At which pressure does the shortest interatomic distance of Mg (bcc) come to 3.115 Å, within 0.010 Å? Calculations with r2SCAN, run in the unnamed code, are used to find out. Calculations are available only at -2, -1, 0, 0.3, 0.7, 1.5, 3, 5, 7.5 and 10 GPa.

A first run at 0 GPa yields 3.082 Å. At this stage the result is too low. It is known that pressure usually brings the atoms closer together, so the search moved to -2 GPa, which gave 3.141 Å. On a linear estimate from the two latest runs, the target lies near -1.12 GPa. The nearest setting is -1 GPa, giving 3.109 Å. This lies within the tolerance, so the search ends here.